This workflow looks for the biaxial strain in the (0001) plane that brings the in-plane stress of LiOsO3 (R-3c) to -2.345 GPa, allowing a deviation of 0.500 GPa, and answers the question with LAK calculations in VASP 6.6.1. Calculations are limited to a fixed set of settings, namely -1.5, -0.75, +0.75 and +1.5 %.

At +1.5 %, the starting point, the result is 4.359 GPa.

The latest result is too high. The next setting is taken from the side indicated by the fact that more stretching needs more tensile stress, so the search proceeds to -0.75 %, where the value is -2.304 GPa.

This result lies within the tolerance around the target of -2.345 GPa, so the search stops here after two runs.